# Isotropic strain as a control on the band gap of CdSe (zinc blende)

The task was to find the isotropic strain that brought the band gap of CdSe (zinc blende) to 0.48 eV, within 0.01 eV. Calculations were done with PBEsol in the unnamed plane-wave code. The available runs covered -1.98, -0.3, 0, +1.21, +1.46, +4.09 and +4.66 % and no other settings.

Starting at +1.21 %, we obtained 0.41 eV. As the value was too low and the direction unclear, we made a second run at -1.98 %. The result was 0.60 eV.

A straight line through the last two runs reached the target at about +0.03 %. The nearest available setting was 0 %, which gave 0.48 eV. That result lay close enough to the target of 0.48 eV, so no further runs were made.